Our goal is a volume per atom of 20.268 Å³ for GaInS3 (R3c), within 0.080 Å³, and the setting we can change is the biaxial strain in the (0001) plane. We find it by running SevenNet-l3i5+D3(BJ) calculations in SevenNet. Only the following settings are open to us for calculations: -3, -1.5, 0, +1.5 and +3 %. Any answer must come from one of these.

To start, we run the calculation at −3 %. It gives 19.563 Å³. At this point the result is too low. Here a basic fact helps us: stretching a crystal usually gives it more volume. Following it, we choose −1.5 % for the next run and obtain 19.920 Å³. If we draw a straight line through the last two results, it meets the target at roughly 0.0 %. We take the closest available setting, 0 %, and get 20.295 Å³. We have reached 20.268 Å³ within the tolerance, and the search ends here.